### Finding the shear strain between [100] and [010] that gives Si3SnO8 (C2/m) a specified mean nearest-neighbour distance

For Si3SnO8 (C2/m), the shear strain between [100] and [010] is sought at which the mean nearest-neighbour distance equals 1.8137 Å within a tolerance of 0.0008 Å. The calculations are done with MACE-MPA-0 in MACE 0.3.16. Runs are possible at 0, +1.5, +3 and +4.5 %, and at no intermediate or other setting.

A first run is made at 0 %. It gives 1.8160 Å.
The first run, at the extreme setting, gave a value that was too high, which leaves only one direction open. The run at +3 % comes next and yields 1.8080 Å.
Taking the last two runs and assuming a straight line, the target is expected near +0.9 %. The nearest possible setting is +1.5 %, and it gives 1.8119 Å.
The target of 1.8137 Å lies between the results for 0 % and +1.5 %, which are neighbouring settings, but neither result is within the tolerance. The closer of the two is +1.5 %, with 1.8119 Å. A straight line between the two results reaches the target at about +0.8 %.